Here we search 15 crystals of space group Pmmn for one whose mean nearest-neighbour distance comes to 2.457 Å within 0.040 Å. Calculations with MACE-MPA-0 in MACE are run for one candidate at a time.

For each candidate we already know the mean atomic mass, as the following table shows.

| candidate | mean atomic mass (u) |
|---|---|
| GaSb | 95.7 |
| ScGaN2 | 35.7 |
| CaCu2O3 | 35.9 |
| AuPd3Pt | 142.3 |
| RbNa2BO3 | 27.2 |
| BaSrCuO3 | 56.1 |
| CoNi | 58.8 |
| CuAu | 130.3 |
| SrCu2O3 | 43.8 |
| TiAl2N3 | 24.0 |
| OsB2 | 70.6 |
| CaZnO2 | 34.4 |
| TiNi2Ge | 59.5 |
| MgCu2O3 | 33.2 |
| CaMgO2 | 24.1 |

For crystals of space group Pmmn, earlier results show that the mean atomic mass and the mean nearest-neighbour distance mostly rise together, so that a higher mean atomic mass goes with a larger mean nearest-neighbour distance. We used this trend to pick the next candidate.

The calculation for CaZnO2, the first candidate, gives 2.199 Å.

The result is below the target. Following the rule of thumb, we turn to a higher mean atomic mass and try TiNi2Ge (59.5 u), which gives 2.508 Å.

From a linear estimate based on the last two results, a mean atomic mass of about 55.4 u should reach the target. The best match left is BaSrCuO3, at 56.1 u, which gives 2.186 Å.

Since we are below the target, we look for a higher mean atomic mass. For CoNi it is 58.8 u, and the result is 2.481 Å.

That matches the target of 2.457 Å, and so this crystal is the one sought. The search took four runs in total.